## Screening crystals that contain ruthenium by net spin moment per atom

Here, 12 crystals that contain ruthenium are candidates. One of them should have a net spin moment per atom of 0.59 μB, within 0.02 μB. The candidates are calculated one by one with PBE, using SIESTA. Earlier calculations give the following values of density of states near the Fermi level for the candidates.

| candidate | DOS within 0.2 eV of the Fermi level (states/eV per atom) |
|---|---|
| CaRu2SnO6 (R32) | 0.6 |
| TaMnAlRu (F-43m) | 0.8 |
| Co3Ir4Ru (P2) | 1.4 |
| Mn2Ru3 (Immm) | 1.1 |
| Al2CoPtRu2 (P4mm) | 0.8 |
| Al2Cu3Ru3 (R-3m) | 0.7 |
| Cu3Ru (Fm-3m) | 1.1 |
| Sr2HfRuO6 (C2/m) | 0.3 |
| RuSnPb2O6 (I4/m) | 0.4 |
| Ru2SnPbO6 (P4/mmm) | 0.5 |
| Al2CuPtRu2 (P4mm) | 0.6 |
| SrCaRu2O6 (I-42m) | 0.5 |

For crystals that contain ruthenium, earlier results indicate that density of states near the Fermi level and net spin moment per atom mostly rise together. The candidates are chosen with this in mind. The first choice is TaMnAlRu, with a result of 0.24 μB. Too low a value is found. Next comes Co3Ir4Ru, whose density of states near the Fermi level is higher, at 1.4 states/eV per atom. The result is 0.59 μB. The target of 0.59 μB is met by this crystal. The search stops here.